The question is which of 8 crystals of space group Fd-3m has a formation energy of -1.240 eV/atom within 0.050 eV/atom. To answer it, we calculate the formation energy with PBEsol+D3(BJ) in GPAW 26.7.0, taking the candidates one by one. The following table summarises the mean nearest-neighbour distance for all candidates, as obtained in earlier calculations.

```
candidate  mean nearest-neighbour distance (Å)
SnO2                                      1.91
LiGa                                      2.63
SiO2                                      1.62
LiZn                                      2.57
LiCd                                      2.80
CO2                                       1.37
GeO2                                      1.73
LiAl                                      2.70
```

For crystals of space group Fd-3m, earlier results suggest that the mean nearest-neighbour distance and the formation energy tend to rise together: a larger mean nearest-neighbour distance mostly comes with a higher formation energy. This helps us choose among the candidates.

We start with LiZn, whose formation energy comes out as -0.215 eV/atom. Since the result is too high, SnO2 comes next. Its mean nearest-neighbour distance of 1.91 Å is smaller. The calculation gives -1.207 eV/atom. With -1.207 eV/atom, SnO2 meets the target of -1.240 eV/atom, after two runs in all.